Calculations with r2SCAN in VASP 6.6.1 are used to find, among 13 crystals of space group Cm, one with a formation energy of -0.6935 eV/atom within 0.0800 eV/atom. Each calculation treats a single candidate. For each candidate, the table below gives the volume per atom obtained in previous calculations.

| candidate | volume per atom (Å³) |
|---|---|
| MgTiS3 | 20.01 |
| Mg2Zn5CdO8 | 12.37 |
| Ca2As5P | 22.94 |
| Zn2SnTe2Se | 30.11 |
| Ga3InO6 | 11.71 |
| Mg2ZnCdS4 | 22.44 |
| Si2Sn3 | 28.69 |
| GaGe2SbTe5 | 31.48 |
| Zr2HfTiO8 | 13.51 |
| Al2Ga3InAs5P | 23.26 |
| Mg3Zn4O7 | 11.83 |
| AlGaIn2AsP3 | 23.51 |
| AlIn4Sb5 | 33.99 |

Earlier results for crystals of space group Cm show that those with a larger volume per atom mostly have a higher formation energy. This guides the choice of the next candidate.

The search begins with Zn2SnTe2Se. Its formation energy is -0.4046 eV/atom. Too high a result calls for a smaller volume per atom. The candidate Si2Sn3, at 28.69 Å³, gives 0.1139 eV/atom. Contrary to expectation, the calculation for Si2Sn3 moves the result away from the target. The volume per atom is therefore not decisive by itself. The search is continued. Since the value is too high, the search moves to a smaller volume per atom and takes Al2Ga3InAs5P (23.26 Å³), which yields -0.5005 eV/atom. The last two results, connected by a straight line, point to a volume per atom of about 21.55 Å³. The next candidate is therefore Mg2ZnCdS4, whose volume per atom of 22.44 Å³ is closest. Its result is -1.2635 eV/atom. The result falls short of the target. The next candidate is therefore Ca2As5P, whose volume per atom is larger at 22.94 Å³. Its result is -0.6843 eV/atom. The crystal sought has thereby been found, after five runs in total.